At which share of Al replaced by Ga does the mean nearest-neighbour distance of Y3Al3In2N8 (Cm) come to 2.174 Å, within 0.001 Å? I tried to answer this with PBEsol calculations in the unnamed plane-wave code. I could only run the calculations at 0, 33.3, 66.7 and 100 %, so the answer has to come from those settings.

I started at 100 % and got 2.191 Å.

At the edge of the available range, the first setting gives a value above the target. The search is thus restricted to one side. Setting 33.3 % is tried next and yields 2.174 Å.

That is close enough to the target of 2.174 Å, so the search ends after two runs.